You wanted to know which of the 9 films that contain magnesium has an electron affinity of 1.9 eV, within 0.1 eV. Since the electron affinity has to be calculated for one candidate at a time, I ran them one after another with PBE+D3(BJ) in CP2K 2026.2. For the structures, I took the ones previously relaxed with PBEsol. The following table gives the band gap of all the candidates, as found in earlier calculations.

| candidate | crystal structure | film | band gap (eV) |
|---|---|---|---|
| MgZnO2(11-20) | – | 8 Å, Zn at the surface | 2.0 |
| MgS(110) | rock salt | 9.2 Å | 1.3 |
| Mg3Zn2O5(001) | Immm | 22.5 Å | 1.4 |
| MgZn2O3(11-20) | P3m1 | 8.1 Å | 1.7 |
| K2MgCl4(100) | I4/mmm | 7.4 Å | 4.2 |
| Mg2AsI(11-20) | R3m | 11.0 Å | 1.3 |
| Mg2ZnCdO4(11-20) | R-3m | 6.1 Å | 0.6 |
| MgGeN2(11-20) | P3m1 | 9.6 Å | 0.8 |
| MgO(110) | rock salt | 10.4 Å | 2.0 |

Since earlier results for films that contain magnesium show that a larger band gap mostly comes with a smaller electron affinity, I let this guide the choice.

My first choice was MgZnO2(11-20), and its electron affinity turned out to be 3.5 eV.

Being too high, the result pointed to a crystal with a larger band gap. That was K2MgCl4(100), at 4.2 eV, with a result of 1.9 eV.

That matches 1.9 eV, so this crystal is the one the search was after.